The aim of this search is the pressure that brings the lattice parameter b of InTl2I3 (Cmmm) to 16.55 Å within 0.03 Å. All runs use LDA in GPAW 26.7.0. I can only run calculations at the following settings: 0, 1.5, 3 and 4.5 GPa.

I started at 0 GPa, which gives 17.19 Å.

The value so far was too high. Since pressure usually shortens the lattice parameters, I moved to 1.5 GPa, on the side this points to, and obtained 16.92 Å.

A straight line through the last two runs reaches the target at about 3.6 GPa. The nearest available setting is 3 GPa, which gives 16.71 Å.

Fitting a line to the last two runs puts the target at about 4.1 GPa, so I went to 4.5 GPa as the nearest setting. It gives 16.53 Å.

This meets the target within the tolerance, so I concluded the search after four runs.